### Finding a crystal with a chosen maximum zone-centre phonon frequency without LO shift among crystals that contain silicon

The aim is to find, among 11 crystals that contain silicon, one whose maximum zone-centre phonon frequency without LO shift comes to 420.20 cm⁻¹, within 20.00 cm⁻¹. I ran PET-OMAD-S in UPET for one candidate at a time. For all candidates the mean atomic mass was known beforehand, as listed here.

```
candidate          mean atomic mass (u)
Ti3WSi4 (Pmm2)                     55.0
ZrHfSi4 (F222)                     63.7
WSiC2 (P3m1)                       59.0
CsRbSiI5Br (Imm2)                 106.8
Ti2VWSi4 (Pmmm)                    55.4
ZrNb2RuSi4 (Pm)                    61.3
Si5Sn3 (Pm)                        62.1
Ta2Si3Ge (Amm2)                    86.5
Hf2NbVSi4 (Pmmm)                   76.6
CrSi2 (P6_422)                     36.1
SiSnC (Cm)                         52.9
```

Among crystals that contain silicon, the earlier calculations mostly pair a higher mean atomic mass with a lower maximum zone-centre phonon frequency without LO shift. I applied this rule only to crystals that contain silicon when choosing the next candidate.

I calculated ZrHfSi4 first. The result was 354.37 cm⁻¹. Since the result was too low, the next candidate needed a lower mean atomic mass. I chose Ti2VWSi4, with 55.4 u, and got 413.24 cm⁻¹. That matches the target of 420.20 cm⁻¹ within the tolerance, which makes this crystal the one sought. The search took two runs.